### Screening crystals of the NiAs type that contain sulfur for a specified Fermi velocity

Using r2SCAN in the unnamed code, we calculate the Fermi velocity of 9 crystals of the NiAs type that contain sulfur one after the other until one reaches 3.604 ×10⁵ m/s within 0.100 ×10⁵ m/s.

Before any calculation, we have the mean atomic mass of every candidate, as follows.

| candidate | mean atomic mass (u) |
|---|---|
| TiS | 40 |
| ZrS | 62 |
| HfS | 105 |
| TaS | 107 |
| CoS | 45 |
| LaS | 85 |
| ScS | 39 |
| CrS | 42 |
| LuS | 104 |

Earlier calculations on crystals of the NiAs type that contain sulfur reveal a trend: the crystals with a higher mean atomic mass mostly show a higher Fermi velocity as well. The search follows this trend.

1. We begin with TiS, which gives 2.705 ×10⁵ m/s.
2. We are below the target and move to ZrS, whose mean atomic mass of 62 u is higher. This gives 3.868 ×10⁵ m/s.
3. Since the result exceeds the target, the next candidate has a lower mean atomic mass. We take CoS (45 u) and find 3.798 ×10⁵ m/s.
4. The value lies above the target. We therefore choose CrS, with a lower mean atomic mass of 42 u, and obtain 2.825 ×10⁵ m/s.

This search does not reach its target of 3.604 ×10⁵ m/s. After four runs, the results and the guiding rule confine the mean atomic mass of the wanted crystal to values between 42 u and 45 u, a range that no untried candidate occupies. The value nearest to it is 3.798 ×10⁵ m/s, obtained for CoS.